# Crystals that contain yttrium selected by maximum zone-centre phonon frequency without LO shift

Calculations with PET-OMAD-S in UPET, carried out for one candidate at a time, are used to find which of 11 crystals that contain yttrium has a maximum zone-centre phonon frequency without LO shift of 732 cm⁻¹ within 20 cm⁻¹.

The table below lists the mean nearest-neighbour distance of each candidate, taken from earlier calculations.

```
candidate,structure,mean nearest-neighbour distance (Å)
Y2Sc5N7,C2/m,2.24
YPtP,half-Heusler,2.70
KYCu10,P6/mmm,2.53
YAlGa2N4,I-4m2,2.03
YSc5N6,P2/m,2.24
YPt3,Cu3Au type,2.87
YGaBN3,P3m1,1.81
YGaN2,I-42d,2.05
YGe,Cmcm,2.80
Y2ScAlN4,Cmmm,2.22
Y2ScGaN4,P4mm,2.15
```

In earlier work on crystals that contain yttrium, crystals with a larger mean nearest-neighbour distance were mostly found to have a lower maximum zone-centre phonon frequency without LO shift. The search uses this tendency to select candidates.

Calculated first, Y2Sc5N7 has a maximum zone-centre phonon frequency without LO shift of 643 cm⁻¹. A result below the target calls for a crystal with a smaller mean nearest-neighbour distance. The next candidate, Y2ScGaN4 (2.15 Å), gives 735 cm⁻¹. With its result inside the tolerance, this crystal is the one sought, and no further candidates are examined.